**ScAl3O6 (Cm): share of Al replaced by In required for a target band gap**

The aim is the share of Al replaced by In that brings the band gap of ScAl3O6 (Cm) to 2.41 eV, within 0.10 eV. Calculations with r2SCAN in VASP answer this. The accessible settings are limited to 0, 33.3, 66.7 and 100 %.

Starting at 66.7 %, the result is 2.90 eV. This exceeds the target, and a single point does not show which way to move. A run at 0 % gives 4.90 eV.

The step was in the wrong direction. A run at 100 %, on the opposite side, gives 2.44 eV. The target of 2.41 eV is thus met within tolerance, after three runs.

For reference, the complete sequence of runs is tabulated below.

| share replaced (%) | band gap (eV) |
|---|---|
| 66.7 | 2.90 |
| 0 | 4.90 |
| 100 | 2.44 |